At which strain along [0001] under uniaxial stress does the density of In2TeC (R3m) reach 6.010 g/cm³, within 0.007 g/cm³? This section answers the question with PBE calculations in GPAW 26.7.0. Calculations are available only at -0.75, 0, +0.75 and +1.5 %.

A first calculation at -0.75 % yields 6.053 g/cm³.

It is known that stretching a crystal usually lowers its density. Given a result that is too high, the search continued with 0 %, which gave 6.023 g/cm³.

The direction was right, but the step fell short, so the search proceeds to +1.5 %. The result is 5.955 g/cm³.

The runs at 0 % and +1.5 % fall on either side of the target. A run at +0.75 %, between the two, gives 5.989 g/cm³.

Between 0 % and +0.75 % no further setting is available, and neither of their results lies within the tolerance of the target value. The target, 6.010 g/cm³, would be reached at about +0.29 % on a straight line between them. The closest result is that of 0 %, 6.023 g/cm³.

The table below lists all runs described above in the order in which they were carried out.

```
strain (%)  density (g/cm³)
-0.75                 6.053
0                     6.023
1.5                   5.955
0.75                  5.989
```